## Searching crystals of space group Pm for a target minimum direct gap

Which of 11 crystals of space group Pm has a minimum direct gap of 2.33 eV, within 0.10 eV? Candidates are calculated one at a time with MS2 using VASP. The structures used here come from an earlier relaxation with PBEsol. Each candidate has a known mean atomic mass. These values are listed here.

\begin{tabular}{lr}
\hline
candidate & mean atomic mass (u) \\
\hline
MgCd3Sn2O8 & 52 \\
Y2AlBN4 & 34 \\
In4SeS3 & 79 \\
AlGaIn6P8 & 65 \\
ZrHf2TiO8 & 52 \\
Si2GeN4 & 26 \\
Si3Ge3N8 & 30 \\
AlGaIn6As8 & 87 \\
BaSrTi2O6 & 42 \\
AlGa3As3P & 61 \\
Sn4TeSeS2 & 93 \\
\hline
\end{tabular}

Candidates are chosen with one trend in mind. In earlier results for crystals of space group Pm, those with a higher mean atomic mass mostly show a smaller minimum direct gap. The first crystal tried is Y2AlBN4, with a minimum direct gap of 0.76 eV. The value falls short of the target. The search moves to a lower mean atomic mass. Si2GeN4 has 26 u and gives 4.04 eV. The linear estimate for the mean atomic mass is about 30 u. Of the remaining crystals, Si3Ge3N8 is closest, at 30 u. The value is 3.69 eV. The search stops with no crystal found. To fit, a crystal would need a mean atomic mass of at least 30 u and at most 34 u. This follows from the results of three runs and from the rule used to pick candidates. No remaining candidate has such a mean atomic mass. The nearest value came from Si3Ge3N8, which has 3.69 eV.